The defect formation energy of nitrogen interstitials in crystals that contain carbon and the choice of a crystal

We now seek, among 9 nitrogen interstitials in crystals that contain carbon, a crystal with a defect formation energy of 2.33 eV, allowing 0.10 eV. The defect formation energy is obtained with PET-MAD-S 1.6 in UPET for one candidate after another. We begin from the maximum shift of a host atom of the candidates, available from earlier calculations and listed below.

```
candidate  crystal structure                                                                     defect  max. shift of a host atom (Å)
HfTa3C4                 R-3m    N interstitial, +3% biaxial strain in the (111) plane, cell of 33 atoms                           0.51
Nb2InC              P6_3/mmc                                           N interstitial, cell of 33 atoms                           0.22
ZrNbCN                  P3m1                                           N interstitial, cell of 37 atoms                           0.22
TaC                   I4/mmm  N interstitial, −1.6% biaxial strain in the (001) plane, cell of 33 atoms                           0.33
Ta6C2N                  P312                                           N interstitial, cell of 28 atoms                           0.14
HfTi2CN2              I4/mmm                                           N interstitial, cell of 31 atoms                           0.66
Zr3CN2                 P-3m1                                           N interstitial, cell of 37 atoms                           0.19
TaNbC2                 P-3m1                                           N interstitial, cell of 33 atoms                           0.46
ZrTiInC                P-6m2                                           N interstitial, cell of 33 atoms                           0.40
```

For nitrogen interstitials in crystals that contain carbon, previous results indicate that the maximum shift of a host atom and the defect formation energy tend to rise together, those with a larger maximum shift of a host atom mostly having a higher defect formation energy. We use this to pick candidates.

We begin with the N interstitial in ZrTiInC and obtain -0.57 eV. This is too low, so the next candidate should have a larger maximum shift of a host atom: the N interstitial in HfTi2CN2, with a maximum shift of a host atom of 0.66 Å. It gives 3.06 eV. This is too high, so the next candidate should have a smaller maximum shift of a host atom: the N interstitial in HfTa3C4, with a maximum shift of a host atom of 0.51 Å. It gives 2.29 eV. Since the result is within the tolerance, the search has found its crystal.